# Step by step: choosing the share of Hg replaced by Mg for a wanted Debye temperature in HgTe (zinc blende)

In this example, the question is at which share of Hg replaced by Mg the Debye temperature of HgTe (zinc blende) reaches 157.9 K, within 3.0 K. To answer it, we run calculations with r2SCAN in VASP 6.6.1. For this question, the allowed settings are 0, 25, 50, 75 and 100 %. A run at any other setting is not possible.

Our first try is at 75 %, and it gives 174.5 K. Since the result is too high and a single run cannot show the direction, we try 100 % next, which gives 198.5 K. Next, we draw a straight line through the last two points. It meets the target near 58 %, so we run at 50 %, the closest setting, and get 158.0 K. This result is close enough to the target of 157.9 K, and the search stops here after three runs.